### Screening films that contain magnesium by ionisation energy

This search goes through 11 films that contain magnesium one at a time, calculating the ionisation energy with PBEsol in VASP, until one reaches 5.571 eV within 0.070 eV.

Earlier calculations give the band gap of each candidate:

```
candidate         crystal structure    film  band gap (eV)
MgCdTe2(110)                  I-42d  11.4 Å            1.9
Mg5Se2S3(010)                    Cm   8.2 Å            3.0
Mg2SeS(100)                    Pmmn   9.4 Å            1.1
MgCdS2(11-20)                   R3m   4.1 Å            2.8
MgH2(100)                    rutile  20.1 Å            3.0
Mg2SiSnN4(100)                  I-4   4.7 Å            0.9
MgSiAs2(11-20)                 P3m1  10.1 Å            0.4
MgZnCd2S4(11-20)               P3m1  10.0 Å            2.1
MgSiO3(100)                    C2/m  10.3 Å            3.2
MgZn2CdO4(11-20)               P3m1   5.0 Å            1.4
MgSnAs2(11-20)                  R3m   8.6 Å            0.6
```

Among earlier results for films that contain magnesium, those with a larger band gap mostly have a higher ionisation energy, which guides the choice here.

The search starts with Mg2SeS(100), giving 4.899 eV.

Since the value falls short, we chose MgZnCd2S4(11-20), with a larger band gap of 2.1 eV, and obtained 6.028 eV.

The last two results, taken on a straight line, point to a band gap near 1.7 eV. Next is MgCdTe2(110), closest at 1.9 eV. It gives 5.563 eV.

That identifies the crystal sought, and no further candidates are needed.